# The volume per atom of crystals with the rock-salt structure and the search for a prescribed value

One of 15 crystals with the rock-salt structure with a volume per atom of 14.6 Å³, within a tolerance of 0.9 Å³, is sought. The candidates are calculated in turn with LDA, using the unnamed plane-wave code. For all candidates the mean atomic mass is known in advance. The values are given in the following table.

| candidate | mean atomic mass (u) |
|---|---|
| TeH | 64 |
| MgO | 20 |
| PbS | 120 |
| CsBr | 106 |
| EuO | 84 |
| PbSe | 143 |
| IrP | 112 |
| LuN | 94 |
| PbTe | 167 |
| ZrS | 62 |
| MoSb | 109 |
| ZrN | 53 |
| KCl | 37 |
| BP | 21 |
| SnSe | 99 |

In earlier results for crystals with the rock-salt structure, the volume per atom mostly rises with the mean atomic mass, a higher mean atomic mass going with a larger volume per atom. This trend guides the selection.

The first candidate is PbTe, for which a volume per atom of 32.5 Å³ is obtained.

Since the value exceeds the target, a candidate with a lower mean atomic mass is chosen, namely EuO (84 u). The calculation yields 15.8 Å³.

A straight line through the last two results places the target at a mean atomic mass of about 78 u. Of the candidates left, TeH comes nearest, with 64 u, and it gives 14.5 Å³.

Since this value lies within the tolerance, the crystal is identified as the one that was sought, three runs having been made in all.